Aim: among 12 crystals with the wurtzite structure, find one with a lattice parameter a of 3.267 Å (tolerance 0.050 Å). Each candidate is calculated in turn with PBE+D3(BJ), using Quantum ESPRESSO.

The table gives the mean atomic mass of every candidate, already known before the search.

```json
[
  {"candidate": "BiSb", "mean atomic mass (u)": 165.4},
  {"candidate": "GaAs", "mean atomic mass (u)": 72.3},
  {"candidate": "CdS", "mean atomic mass (u)": 72.2},
  {"candidate": "GaSb", "mean atomic mass (u)": 95.7},
  {"candidate": "InSb", "mean atomic mass (u)": 118.3},
  {"candidate": "ZnTe", "mean atomic mass (u)": 96.5},
  {"candidate": "SiC", "mean atomic mass (u)": 20.0},
  {"candidate": "ZnSe", "mean atomic mass (u)": 72.2},
  {"candidate": "ZnS", "mean atomic mass (u)": 48.7},
  {"candidate": "GaP", "mean atomic mass (u)": 50.3},
  {"candidate": "ZnO", "mean atomic mass (u)": 40.7},
  {"candidate": "MgO", "mean atomic mass (u)": 20.2}
]
```

Past results for crystals with the wurtzite structure: where the mean atomic mass is higher, the lattice parameter a is mostly larger too. Choosing candidates on that basis.

The first crystal calculated is ZnS, giving 3.792 Å. Too high, so next a crystal with a lower mean atomic mass: SiC (mean atomic mass 20.0 u), which gives 3.069 Å. From a linear estimate the target should lie at a mean atomic mass of about 27.9 u. The nearest candidate still untried is MgO, at 20.2 u, which gives 3.298 Å. This is the crystal sought (target 3.267 Å). Search stopped after three runs.